The task was to set the strain along [010] under uniaxial stress so that VPt (Pmma) had a density of 14.159 g/cm³, within 0.010 g/cm³. Calculations with MACE-MPA-0 in MACE answered it. We could run the calculations at -1.6, -0.8, 0, +0.8 and +1.6 % and at no other settings.

We started at −0.8 %. The result was 14.324 g/cm³. We had a value that was too high. The physics was clear: stretching a crystal usually lowers its density. So +0.8 % came next. Its result was 14.212 g/cm³. A straight line through the last two runs reached the target at about +1.56 %. The nearest available setting was +1.6 %. It gave 14.158 g/cm³. That met the tolerance. The search was over after three runs.